The task is to identify which of 12 crystals that contain tantalum has a formation energy of -0.235 eV/atom within 0.030 eV/atom. Candidates are calculated one after another with PET-MAD-S 1.6, using UPET.

Earlier calculations provide the mean nearest-neighbour distance of every candidate, as summarised in the table below.

```
candidate     structure  mean nearest-neighbour distance (Å)
Ta2Nb2As3P           P1                                2.575
TaNbSbAs             Cm                                2.659
TaMoN2             C2/m                                2.181
Ta5VC6            P-3m1                                2.198
HfTa2C3           P-3m1                                2.247
TaAs2            I4/mmm                                2.737
TaReSi4            C2/m                                2.603
TaNbW2Si6Ge2         Pc                                2.630
TaNbW2Si6Ge2         Pm                                2.630
TaNbS2F4         P4/mmm                                2.106
TaNb4C2N3            Pm                                2.236
ZrTi2TaSi8         Amm2                                2.506
```

The choice of the next candidate was guided by earlier results for crystals that contain tantalum, according to which the formation energy mostly rises with the mean nearest-neighbour distance. Starting with TaNbW2Si6Ge2 (Pc), a value of -0.269 eV/atom is obtained. With the result below the target, TaNbSbAs is selected next for its larger mean nearest-neighbour distance of 2.659 Å. This yields -0.383 eV/atom. The result for TaNbSbAs moved away from the target, contrary to the rule of thumb, so the mean nearest-neighbour distance alone does not determine the outcome. The search is continued. As the value falls short of the target, a candidate with a larger mean nearest-neighbour distance is chosen, namely TaAs2 (2.737 Å), which yields -0.221 eV/atom. This crystal is thus the one sought, and no further candidates were calculated. In total, three runs were made.